We want to find the thickness of a film with (010) faces at which InS (Pnnm) has a mean nearest-neighbour distance of 2.5829 Å, give or take 0.0090 Å. To find it, we run MACE-MPA-0+D3(BJ) calculations in MACE 0.3.16. The available settings are limited to 5.3, 10.7, 16 and 21.3 Å.

The first calculation is done at 16 Å. It comes out at 2.5589 Å.
Too low so far. To see which way the value moves, we make a second run at 21.3 Å, which gives 2.5513 Å.
Wrong direction. Switching to the other side, at 10.7 Å, we get 2.5843 Å.
That is within the tolerance, so the search ends here.